Among 10 crystals of space group Amm2, one with a density of states at the Fermi level of 0.578 states/eV per atom, within 0.020 states/eV per atom, is sought. Candidates are calculated one at a time with PBE in VASP 6.6.1.

The table lists the volume per atom of each candidate from earlier calculations.

| candidate | volume per atom (Å³) |
|---|---|
| Au4GePbP4 | 20.924 |
| MgCoAu | 15.755 |
| Au4SiPbP4 | 20.753 |
| ZrTiSi4 | 15.591 |
| Fe3CoNi2P3 | 10.960 |
| Mn3CoNi2P3 | 11.381 |
| Au4SnPbP4 | 21.328 |
| Hf3CoNi2P3 | 13.963 |
| FeCu2Sn | 14.378 |
| CoNi2Cu3P3 | 11.899 |

Earlier results for crystals of space group Amm2 show that those with a larger volume per atom mostly have lower values of density of states at the Fermi level. This guides the choice. Calculated first, Au4SiPbP4 gives 0.265 states/eV per atom. The value is too low, so FeCu2Sn is tried next for its smaller volume per atom of 14.378 Å³. It gives 0.589 states/eV per atom. The search therefore ends here with the crystal sought.